I looked for the pressure that brings the lattice parameter c of GeTe (R3m) to 10.7758 Å, within 0.0200 Å, using PBE in GPAW 26.7.0. Only 0, 0.5, 1 and 2 GPa are available as settings for the runs, so intermediate values can't be checked directly.

First run: 0 GPa, giving 10.8767 Å. The value so far is too high. Since pressure usually shortens the lattice parameters, the next setting to try is 0.5 GPa, which gave 10.7796 Å. Good enough, as it's inside the tolerance, and the search ends there.